Out of 17 crystals of four elements, I looked for one with a formation energy of −2.8083 eV/atom, within 0.0900 eV/atom. Each candidate was calculated in turn using PBEsol in SIESTA 5.4.2. Earlier calculations give the volume per atom for every candidate, as shown in the following table.

| candidate | structure | volume per atom (Å³) |
|---|---|---|
| SrLi2Ta2O7 | I4/mmm | 11.78 |
| Sc2GeSnO7 | Cm | 13.37 |
| Li2NbAgO4 | P-6m2 | 12.78 |
| ZrHfTiN3 | P3m1 | 10.93 |
| TiSnPb2O6 | Fm-3m | 12.96 |
| LuTa2AlSe8 | Cm | 25.81 |
| SrTiAl2O6 | P4/mmm | 9.86 |
| K2TaNbO6 | Pmm2 | 12.70 |
| MgZnCd2O4 | Pm | 13.71 |
| NaScTeS | R3m | 23.71 |
| CaTiSO2 | P4/mmm | 14.50 |
| Sc4AlInN6 | C2/m | 11.02 |
| LiInSnO4 | Pmc2_1 | 11.96 |
| ScPb2BiS6 | Fm-3m | 25.57 |
| Sr2NbSnO6 | P4/mmm | 13.59 |
| ZrTiSiGe | P2_1/m | 16.58 |
| Ba2CaWO6 | I4/m | 14.66 |

Among crystals of four elements, previous results show that the formation energy is mostly higher where the volume per atom is larger, so the choice was guided by the volume per atom.

1. For the first candidate, Sc2GeSnO7, the formation energy is −2.4927 eV/atom.
2. Since the result is too high, I moved to SrLi2Ta2O7, whose volume per atom is smaller at 11.78 Å³, and this gives −2.9891 eV/atom.
3. A linear estimate based on the last two results suggests a volume per atom of about 12.36 Å³. Of the remaining crystals, K2TaNbO6 (12.70 Å³) lies nearest to this, and its result is −2.7955 eV/atom.

The result is within the tolerance of the target, which means this is the crystal being looked for. The search took three runs.